The task is to find, among 12 crystals of space group C222, one with a density of states near the Fermi level of 0.455 states/eV per atom, to within 0.006 states/eV per atom. Each candidate needs its own LDA calculation in GPAW. The structures come from an earlier relaxation with PBEsol, not with the method used here.

You start from the known mean atomic masses of the candidates, listed below.

| candidate | mean atomic mass (u) |
|---|---|
| Ta2NbSi6 | 69.3 |
| AuPdSn4Sb4 | 126.5 |
| NiAuSn8 | 120.5 |
| CdNiSn8 | 112.1 |
| CdNiBi8 | 184.3 |
| Pd2SiGe | 78.4 |
| InPd2Ge | 100.1 |
| SiGePb2 | 128.8 |
| AgAuSn8 | 125.5 |
| AuPdBi4Sb4 | 162.6 |
| AlPd2Ge | 78.1 |
| In8CdNi | 109.0 |

For crystals of space group C222, previous calculations show that mean atomic mass and density of states near the Fermi level mostly rise together. A higher mean atomic mass thus points to a higher density of states near the Fermi level, and we choose accordingly.

AuPdSn4Sb4 comes first, with a density of states near the Fermi level of 0.473 states/eV per atom.

Since the value exceeds the target, CdNiSn8 comes next, with a lower mean atomic mass of 112.1 u. It gives 0.478 states/eV per atom.

The rule of thumb fails for CdNiSn8, whose result lies further from the target. Other factors besides the mean atomic mass matter, and the search continues. Since the value exceeds the target, InPd2Ge comes next, with a lower mean atomic mass of 100.1 u. It gives 0.493 states/eV per atom.

InPd2Ge goes against the rule of thumb and takes the value further from the target. Clearly the mean atomic mass alone does not decide, and you carry on. To bring the value down, you take AlPd2Ge, with a lower mean atomic mass (78.1 u), and obtain 0.453 states/eV per atom.

The value is close enough to 0.455 states/eV per atom, so this crystal is the answer.